The aim is to find, among 11 crystals that contain indium, one with a band gap of 0.818 eV, within 0.070 eV. We calculate the band gap for one candidate at a time with SCAN in VASP. Before these calculations, all structures had been relaxed with PBE.

The mean atomic mass is already known for every candidate and is listed below.

```
candidate          mean atomic mass (u)
InCu6Bi (Pmm2)                    88.13
Zn3GaInO6 (R3m)                   43.33
GaInS3 (R3c)                      56.14
Al2Ga3InN6 (P3m1)                 38.50
BaIn4Sn3 (P4/mmm)                119.09
In4SbAsP2 (Pmm2)                  89.74
InCuO2 (P4mm)                     52.59
YAl2InN4 (P-42m)                  39.21
AlGaIn2N4 (Cm)                    47.80
In3As2P (P3m1)                    87.55
ScAl3In2N6 (Cm)                   36.63
```

In earlier results for crystals that contain indium, the ones with a higher mean atomic mass have mostly had a smaller band gap. We use this to pick the next candidate.

A first calculation for InCuO2 gives a band gap of 0.000 eV.

The result is below the target, so the next candidate should have a lower mean atomic mass. ScAl3In2N6, with 36.63 u, comes out at 2.033 eV.

From the last two results, a straight line suggests a mean atomic mass of roughly 46.17 u. We try AlGaIn2N4 (47.80 u), the nearest remaining, and get 0.860 eV.

So this is the crystal we were looking for.